Setting the biaxial strain in the (100) plane so that MgZn2O3 (Cm) has the required band gap

Find the biaxial strain in the (100) plane that brings the band gap of MgZn2O3 (Cm) to 3.203 eV within 0.009 eV. Calculations use HSE06@PBE in GPAW. Structural relaxation had been carried out beforehand with PBEsol. Restrict the search to -1.2, 0, +1.2 and +2.4 %, since these are the only settings at which runs can be carried out.

Starting at +1.2 %, the calculation gives 3.305 eV. The result is too high. To find the direction a second run is needed: at 0 % it gives 3.389 eV. A linear estimate from the last two runs puts the target near +2.7 %. We take the closest setting, +2.4 %, and obtain 3.206 eV. That is close enough to the target, so we stop here.